## Screening films with (0001) faces for a chosen value of the surface energy

Which of 16 films with (0001) faces has a surface energy of 2.622 J/m², to within 0.100 J/m²? We calculate the surface energy with PBE in Quantum ESPRESSO 7.5, one candidate at a time. From earlier calculations, the candidates have these values of mean nearest-neighbour distance:

| candidate | crystal structure | film | mean nearest-neighbour distance (Å) |
|---|---|---|---|
| NbGe2(0001) | P6_222 | 11.4 Å | 2.635 |
| ZnPd3(0001) | P6_3/mmc | 9.0 Å | 2.720 |
| Te(0001) | P3_121 | 9.9 Å | 2.833 |
| Cd(0001) | hcp | 13.2 Å | 3.032 |
| Cu3Sn(0001) | P6_3/mmc | 6.5 Å | 2.655 |
| LiMg2(0001) | P6_3/mmc | 7.6 Å | 3.102 |
| In2S3(0001) | R-3c | 8.9 Å | 2.606 |
| Ru(0001) | hcp | 8.6 Å | 2.602 |
| Zn(0001) | hcp | 7.4 Å | 2.625 |
| Si3N4(0001) | P6_3/m | 5.9 Å | 1.669 |
| Ga2O3(0001) | R-3c | 6.8 Å | 1.887 |
| WSn2(0001) | P6_222 | 15.0 Å | 2.815 |
| Ge3N4(0001) | P6_3/m | 6.2 Å | 1.797 |
| Ag(0001) | P6_3/mmc | 12.1 Å | 2.920 |
| HfSn2(0001) | P6_222 | 12.8 Å | 2.978 |
| WMo3(0001) | R-3m | 4.6 Å | 2.476 |

In earlier results for films with (0001) faces, candidates with a larger mean nearest-neighbour distance have mostly had a lower surface energy, which points the search in a useful direction. For the first candidate, NbGe2(0001), the calculation gives 1.744 J/m². That is too low, so next we take a crystal with a smaller mean nearest-neighbour distance: WMo3(0001), whose mean nearest-neighbour distance is 2.476 Å. It gives 3.118 J/m². A straight line through the last two results puts the target at a mean nearest-neighbour distance of about 2.533 Å. Of the candidates left, Ru(0001) comes nearest (2.602 Å), and it gives 2.680 J/m². So this crystal is the answer, matching 2.622 J/m² closely enough.